The question is at which biaxial strain in the (010) plane the mean nearest-neighbour distance of AlGa2As2P (Imm2) reaches 2.367 Å, within 0.002 Å. It is answered by calculations with LDA in CP2K. At settings other than -3, -2, -1 and 0 %, no runs could be done.

The first run, at 0 %, gives 2.395 Å.

The current result is too high, and stretching a crystal usually moves its atoms apart. This fixes the side on which the next setting is chosen. At −2 % the calculation gives 2.368 Å. This result is close enough to the target of 2.367 Å, so the search stops here, after two runs in total.